I wanted to know at which biaxial strain in the (0001) plane the mean nearest-neighbour distance of Li2IrOsO6 (R-3) reaches 1.935 Å, within 0.001 Å. I answered this with calculations using SevenNet-0 in SevenNet 0.13.0. Calculations are possible at -3, -2, -1 and 0 % only, and at no other setting.

My first run was at 0 %, and the result is 1.946 Å. So far the value is too high. Since stretching a crystal usually moves its atoms apart, I moved to -1 %, which gives 1.942 Å. Drawing a straight line through the last two points puts the target at about -2.7 %. At -3 %, the closest available setting, the result is 1.931 Å. The linear estimate from the last two runs is about -2.3 %. I used -2 %, the nearest setting available, and it gives 1.938 Å. No available setting meets the target. The results for the neighbouring settings -3 % and -2 % enclose 1.935 Å, yet both fall outside the tolerance. I list -2 % as the closest, with 1.938 Å, and linear interpolation between the two gives about -2.4 %.